## TiTa6 (R-3): adjusting biaxial strain in the (0001) plane to reach a chosen density

At which biaxial strain in the (0001) plane does the density of TiTa6 (R-3) come to 14.696 g/cm³, within 0.020 g/cm³? We answer this with EAM runs in LAMMPS. The setup allows runs at 0, +0.75, +1.5 and +2.25 % and at no other settings.

We begin with 0 %, which yields 14.957 g/cm³. So far the value is too high, and stretching a crystal usually lowers its density. This points to +0.75 % as the next setting. It gives 14.824 g/cm³. The linear estimate from the last two runs points to +1.47 %. We run at +1.5 %, the closest setting we have, and get 14.687 g/cm³. The value is close enough to 14.696 g/cm³, so the search closes after three runs.